### Screening crystals of three elements for a target maximum zone-centre phonon frequency without LO shift

We look among 15 crystals of three elements for one with a maximum zone-centre phonon frequency without LO shift of 205.9 cm⁻¹, within 20.0 cm⁻¹. The candidates are calculated one after the other with r2SCAN, using VASP 6.6.1.

As a guide, the table below shows the mean atomic mass of each candidate, known beforehand.

<table>
<tr><th>candidate</th><th>mean atomic mass (u)</th></tr>
<tr><td>CoNiTe2 (P-3m1)</td><td>93</td></tr>
<tr><td>In4As3P (Cm)</td><td>89</td></tr>
<tr><td>Cd5Te3Se2 (I-4m2)</td><td>110</td></tr>
<tr><td>AlAuTe2 (P-3m1)</td><td>120</td></tr>
<tr><td>TiTaC (P3m1)</td><td>80</td></tr>
<tr><td>LaRuSi (P4/nmm)</td><td>89</td></tr>
<tr><td>Ti3AlC (Pm-3m)</td><td>37</td></tr>
<tr><td>RbIn3Se2 (P6/mmm)</td><td>98</td></tr>
<tr><td>MnPdSb (half-Heusler)</td><td>94</td></tr>
<tr><td>KCoO2 (R-3m)</td><td>33</td></tr>
<tr><td>ZrTi3Ge2 (I4mm)</td><td>63</td></tr>
<tr><td>Cd3HgO4 (Pm-3m)</td><td>75</td></tr>
<tr><td>PtSnS4 (P2/m)</td><td>74</td></tr>
<tr><td>Ga2InAs3 (P3m1)</td><td>80</td></tr>
<tr><td>LaIrP (I4_1md)</td><td>121</td></tr>
</table>

Since earlier results for crystals of three elements show the maximum zone-centre phonon frequency without LO shift mostly to be lower when the mean atomic mass is higher, the candidates are chosen with this in mind.

We start with RbIn3Se2. Its maximum zone-centre phonon frequency without LO shift is 141.4 cm⁻¹. Since the value falls short of the target, the next candidate should have a lower mean atomic mass. This is In4As3P, at 89 u, which yields 301.2 cm⁻¹. The last two results, taken on a straight line, point to a mean atomic mass of about 94 u. We therefore take MnPdSb, whose mean atomic mass of 94 u is nearest, and obtain 187.9 cm⁻¹. This crystal meets the requirement, and the search is complete.